The biaxial strain in the (0001) plane is sought at which MgBr2 (CdI2 type) has a minimum direct gap of 5.24 eV (tolerance 0.01 eV). Runs are done with r2SCAN in Quantum ESPRESSO. Structures used here come from an earlier relaxation with PBE+D3(BJ). The search is confined to -1, -0.5, 0, +0.5 and +1 %, since runs are possible at these settings only.

Run 1 at 0 %: 5.09 eV. The value falls short of the target. To establish which way to go, a run at +1 % follows. It gives 4.95 eV.

A straight line through the last two runs reaches the target at about -1.07 %. The nearest available setting, -1 %, gives 5.24 eV. This agrees with the target within tolerance, which ends the search.

Below is the complete list of runs, in the order in which they were performed.

```
strain (%)  minimum direct gap (eV)
0                              5.09
1                              4.95
-1                             5.24
```